Search among crystals that contain platinum for a prescribed band gap

Which of 11 crystals that contain platinum has a band gap of 2.48 eV within 0.20 eV? To answer this, the band gap was calculated candidate by candidate using G0W0@PBE in VASP. Atomic positions and cell parameters were taken from earlier relaxations with PBEsol.

The following table lists the known mean atomic mass of each candidate.

| candidate | structure | mean atomic mass (u) |
|---|---|---|
| TiPtSn | half-Heusler | 120.6 |
| Rb2PtC2 | P-3m1 | 78.0 |
| HgPtF6 | R-3m | 63.7 |
| Cs2PtCl4 | P4/mmm | 86.1 |
| Cs2PtH6 | Fm-3m | 51.9 |
| ZnPtF6 | R-3 | 46.8 |
| ScPtSb | half-Heusler | 120.6 |
| TiPtGe | half-Heusler | 105.2 |
| CsRbPtCl6 | F-43m | 69.6 |
| ZrPtSn | half-Heusler | 135.0 |
| K2Pt | antifluorite | 91.1 |

Among crystals that contain platinum, a higher mean atomic mass has mostly gone with a smaller band gap in earlier results, and the selection was made accordingly. The calculation for ScPtSb, taken first, yields 0.82 eV. To raise the result, a candidate with a lower mean atomic mass was selected: K2Pt, with 91.1 u. It gives 2.46 eV. This crystal meets the criterion, and the search stops here.